Search over 15 crystals of three elements for a minimum direct gap of 2.407 eV within 0.100 eV. Method: LDA in Quantum ESPRESSO 7.5, one candidate per run. All structures had been relaxed with PBEsol first.

The table gives the known mean atomic mass for every candidate.

```
candidate	mean atomic mass (u)
HfTiO4 (P2_1/m)	48.39
ZrSO (P-4m2)	46.43
Si3Ge3N8 (P-6)	29.59
Si4SnC5 (I-4m2)	29.11
Zr3HfO8 (Cmmm)	48.35
Sc2InN3 (Immm)	41.13
KAgO (I4/mmm)	54.32
Cs2GeCl6 (Fm-3m)	61.24
ZnPbS2 (Cm)	84.17
HfGeO4 (P-4m2)	52.52
SnSiO4 (I4_1md)	35.13
InCuO2 (P6_3/mmc)	52.59
MgZnF4 (Cmmm)	27.61
Si3GeO8 (Immm)	23.74
SrMgF4 (P4/mmm)	31.32
```

Earlier results for crystals of three elements show that those with a higher mean atomic mass mostly have a smaller minimum direct gap. This guides the choice. For Cs2GeCl6, tried first, the minimum direct gap comes out at 1.998 eV. Below the target, so a lower mean atomic mass is needed: KAgO, at 54.32 u, gives 1.652 eV. KAgO contradicts the rule of thumb, moving away from the target. The mean atomic mass is not all that counts, and the search goes on. Since the result lies below the target, we turn to a crystal with a lower mean atomic mass, namely ZrSO (46.43 u), which yields 1.449 eV. The rule of thumb fails for ZrSO: its result is further from the target. Mean atomic mass does not settle it, so the search continues. Since the value is too low, SnSiO4 is chosen next for its lower mean atomic mass, 35.13 u. It gives 2.357 eV. So this crystal is the one sought.